## InTe (I4/mcm): share of In replaced by Ga required for a target volume per atom

The volume per atom of InTe (I4/mcm) is to be brought to 30.8 Å³ (tolerance 0.2 Å³) by varying the share of In replaced by Ga. Each run uses PBE in GPAW 26.7.0. Available settings for the runs: 0, 25, 50, 75 and 100 %. No other values can be run.

First run at 25 %: 32.0 Å³.

With the value too high and only one run so far, the next run is at 0 %. It gives 33.2 Å³.

A linear estimate gives about 50 %. Run at 50 %, nearest possible: 30.9 Å³.

The target was 30.8 Å³, and this result is within tolerance. Done.